Using VASP with HSE06, a series of runs is made to locate the thickness of a film with (0001) faces at which the electron affinity of Na3Sb (P6_3/mmc) matches 2.041 eV to within 0.005 eV. The geometries used here are not relaxed with the same method as the properties. They come from an earlier relaxation with PBEsol. Calculations can be run only at the following settings: 4.7, 9.5, 14.2 and 18.9 Å.

The search begins at 4.7 Å, where the value is 1.956 eV. Next is 9.5 Å, which gives 2.026 eV. It was chosen because the first run, at an extreme of the range, gave a value below the target, so only one side of the range was left to search. The step helped but fell short, and so 18.9 Å, beyond it, is tried next. It gives 2.069 eV. Since the target falls between the values at 9.5 Å and 18.9 Å, a run at 14.2 Å, which sits between them, comes next. This gives 2.038 eV. With this the target of 2.041 eV is met to within tolerance, and no further runs are needed.